The following runs, performed with PBE in VASP 6.6.1, seek the biaxial strain in the (100) plane that brings the minimum direct gap of Ca4SnPbO8 (P2/m) to 2.128 eV, with a tolerance of 0.007 eV. Calculations are available only at the following settings: -3, -2, -1 and 0 %.

Starting at 0 %, the value obtained is 1.992 eV. At the extreme setting used first, the value was too low. This leaves only the settings on one side to be tried. The run at -2 % gives 2.096 eV. A linear estimate based on the last two results places the target near -2.6 %. The closest setting that can be used is -3 %, and it yields 2.124 eV. This is close enough to the target of 2.128 eV to satisfy the tolerance. The search therefore ends, having required three runs.